### Finding the strain along [111] under uniaxial stress that gives AlCo4SiO8 (F-43m) a target density

I look for the strain along [111] under uniaxial stress at which the density of AlCo4SiO8 (F-43m) comes to 4.98 g/cm³, within 0.01 g/cm³, using PET-OMat-S in UPET. My calculations cover -2.4, -1.2, 0, +1.2 and +2.4 % and nothing else.

The first run, at -2.4 %, gives 5.03 g/cm³.

The last result was too high. Since stretching a crystal usually lowers its density, the target lies toward -1.2 %, and that run gave 5.01 g/cm³.

The last step helped but not enough, so I go on to +1.2 %, which gives 4.96 g/cm³.

Drawing a straight line through the last two results, I expect the target at about +0.2 %. At 0 %, the nearest setting, I get 4.98 g/cm³.

It meets the target of 4.98 g/cm³ within the tolerance, so I made no further runs.